At what biaxial strain in the (001) plane does the maximum atomic spin moment of TiMoTe4 (P4/mmm) come to 1.267 μB, within 0.009 μB? Calculations with WC in FLEUR answer this. Before these calculations, all structures were relaxed with PBEsol. The available settings are limited to -1.5, -0.75, 0, +0.75 and +1.5 %.

Our first try is at -0.75 %, which gives 1.225 μB. Since the value is too low and one run shows no direction, we add a run at -1.5 %. It comes out at 1.150 μB. A linear estimate from the last two runs points to about -0.33 %. The nearest setting we can use is 0 %, and it gives 1.273 μB. The result falls within the tolerance, so the search is finished after three runs.